The question is: what share of Cd replaced by Zn brings the Young's modulus of Cd4Te2SeS (Pmm2) to 45.81 GPa, to within 1.00 GPa? The calculations use PBE in VASP 6.6.1. Runs can be done at 0, 25, 50, 75 and 100 %, and at no other setting.

The first run, at 100 %, gives 64.91 GPa. The result of the first run, made at the edge of the range of settings, was above the target. This leaves settings on one side only. Of these, 50 % is run next, with the result 48.98 GPa.

The direction was right, but the step was too small. A run at 25 %, further in the same direction, gives 43.49 GPa. The target of 45.81 GPa lies between the results of 25 % and 50 %. These two settings are neighbours, so there is nothing left to try between them, and neither result is within the tolerance. The closer result belongs to 25 %, at 43.49 GPa. By linear interpolation, the target would be reached at about 36 %.